Screening crystals that contain cadmium by Young's modulus

Which of 13 crystals that contain cadmium has a Young's modulus of 52.0 GPa, within 2.0 GPa? To find out, I calculated the Young's modulus with PBE+D3 in CP2K for one candidate after another. From earlier calculations I already have the mean nearest-neighbour distance of every candidate. They are listed here:

```json
[
  {"candidate": "ZnCdTe2", "structure": "P3m1", "mean nearest-neighbour distance (Å)": 2.7142},
  {"candidate": "CdHgBr4", "structure": "P-4m2", "mean nearest-neighbour distance (Å)": 2.6517},
  {"candidate": "CdTe", "structure": "zinc blende", "mean nearest-neighbour distance (Å)": 2.8330},
  {"candidate": "ZnCdSe2", "structure": "P3m1", "mean nearest-neighbour distance (Å)": 2.5179},
  {"candidate": "CdHgI4", "structure": "P-4m2", "mean nearest-neighbour distance (Å)": 2.8441},
  {"candidate": "CdS", "structure": "zinc blende", "mean nearest-neighbour distance (Å)": 2.5445},
  {"candidate": "Cd5Hg2TeS6", "structure": "R3m", "mean nearest-neighbour distance (Å)": 2.5724},
  {"candidate": "CdTe", "structure": "wurtzite", "mean nearest-neighbour distance (Å)": 2.8412},
  {"candidate": "CdSe", "structure": "zinc blende", "mean nearest-neighbour distance (Å)": 2.6556},
  {"candidate": "Cd4SeS3", "structure": "P-43m", "mean nearest-neighbour distance (Å)": 2.5624},
  {"candidate": "CdZnS2", "structure": "P3m1", "mean nearest-neighbour distance (Å)": 2.3922},
  {"candidate": "MgCdO2", "structure": "P4/mmm", "mean nearest-neighbour distance (Å)": 2.2876},
  {"candidate": "Cd4Se3S", "structure": "P-43m", "mean nearest-neighbour distance (Å)": 2.5954}
]
```

Earlier results show that, among crystals that contain cadmium, a larger mean nearest-neighbour distance mostly goes with a lower Young's modulus. This guided which candidate I tried next.

The search began with CdS, which gave a Young's modulus of 45.7 GPa. To bring the value up, I turned to a crystal with a smaller mean nearest-neighbour distance. That was ZnCdSe2, at 2.5179 Å, which gave 50.7 GPa. With this result within the tolerance, the search is over after two runs, and this is the crystal I was after.